**Selection of a crystal with a given formation energy from crystals of four elements**

This page records a search among 10 crystals of four elements for a formation energy of −0.8217 eV/atom, within 0.1000 eV/atom. Each candidate is calculated in turn with HSE06 in the unnamed code. For each candidate, the mean atomic mass is known beforehand. These values are listed here.

```
candidate,structure,mean atomic mass (u)
LaSc3InN5,Imm2,45.9
HgSn2Te2Se,I4/mmm,128.7
Mn2CdReGe2,Cccm,92.3
YBiSeO2,Cmcm,81.8
La2MnCdO6,R3,54.1
Ga2In2Te5S,Cm,103.9
AlGa4Sb4N,R3m,80.7
TiMoCN,P4mm,42.5
ScHfTaO6,P4_2nm,55.6
InCuSeS,P1,72.3
```

Among crystals of four elements, a higher mean atomic mass has mostly been found together with a higher formation energy in earlier results. The choice of the next candidate was guided by this.

First, Mn2CdReGe2 is tried, giving 0.1644 eV/atom.

Too high a value is found, so the search moves to a lower mean atomic mass. For AlGa4Sb4N, with 80.7 u, −0.0174 eV/atom is obtained.

With the result above the target, ScHfTaO6 is calculated next, as its mean atomic mass of 55.6 u is lower. This yields −3.4202 eV/atom.

Following a straight line through the last two results, a mean atomic mass of about 74.8 u should fit. InCuSeS, with 72.3 u, is the nearest remaining and gives −0.5783 eV/atom.

Search outcome: no match. According to the guiding rule and the values computed so far, the wanted crystal should have a mean atomic mass in the range 55.6 u to 72.3 u. No candidate left untested falls within this range. The closest value, −0.5783 eV/atom, was given by InCuSeS.